## Finding the strain along [001] under uniaxial stress that gives ScInN2 (P4/mmm) a set transverse strain

Which strain along [001] under uniaxial stress gives ScInN2 (P4/mmm) a transverse strain of 0.13 %, within 0.03 %? Runs with PET-MAD-S 1.6 in UPET settle it. Runs can be done only at -1, -0.5, +0.5 and +1 %.

The run at +1 % comes first and returns −0.26 %. So far the result is too low, and a crystal that is stretched in one direction usually shrinks across it. The search therefore moves to +0.5 % and obtains −0.13 %.

The linear estimate from the last two runs is about −0.50 %, so the next run is at −0.5 %, the closest available setting: 0.14 %. That meets the target 0.13 % within the tolerance. Search complete after three runs.